Determination of the thickness of a film with (100) faces at which GeO2 (rutile) attains a prescribed minimum direct gap

For GeO2 (rutile), the thickness of a film with (100) faces is sought at which the minimum direct gap amounts to 1.82 eV, with a tolerance of 0.04 eV. Calculations with PBE in Quantum ESPRESSO serve to find it. The settings open to calculation are restricted to 6.7, 11.2, 15.6 and 20.1 Å.

A value of 2.23 eV results from the first run, at 6.7 Å.

A value that is too high was obtained in the first run, which used the end point of the range of settings. The remaining settings all lie on one side of it, and 11.2 Å is taken next. It gives 1.83 eV.

With this result the target of 1.82 eV is reached within the tolerance, and the search is ended.